At what biaxial strain in the (0001) plane does the volume per atom of GeSn4Te2S3 (R3m) reach 27.52 Å³, to within 0.02 Å³? We answer this with PBE calculations in CP2K. Calculations are available only at -1, -0.5, 0, +0.5 and +1 %, so the answer has to be one of these settings.

We begin at -0.5 % and obtain 27.61 Å³. The value so far is too high. Since stretching a crystal usually gives it more volume, the next setting to try is -1 %, which gives 27.52 Å³. Since this is within the tolerance of the target value, the search is complete after two runs.